Calculations with PBEsol in GPAW are used to determine the share of Se replaced by Te at which ZrSnSe2S2 (single layer) has a mean nearest-neighbour distance of 2.575 Å, within 0.003 Å. Calculations are available only at 0, 25, 50, 75 and 100 %, so the question can be answered only for these settings.

The first run, at 25 %, gives 2.584 Å. Too high a value after one run leaves the direction open, so 75 % is tried next and gives 2.635 Å.

Reversing direction after the wrong step, the next run is made at 0 % and yields 2.568 Å. The target 2.575 Å falls between the results for 0 % and 25 %, which are adjacent settings. Both miss the tolerance. Closest: 0 %, at 2.568 Å. A straight line between the two results crosses the target near 11 %.